At which pressure would the mean nearest-neighbour distance of NaBr (rock salt) come to 2.86 Å, within 0.01 Å? This was determined by PBEsol+D3(BJ) calculations in SIESTA 5.4.2. Calculations could be carried out only at 0, 1.5, 3 and 6 GPa.

The first run, at 0 GPa, gave 2.91 Å.

Because pressure usually brings the atoms closer together, a result that was too high indicated which side to search next. The workflow ran 1.5 GPa and obtained 2.86 Å. The target was reached at 1.5 GPa, with 2.86 Å, after two runs.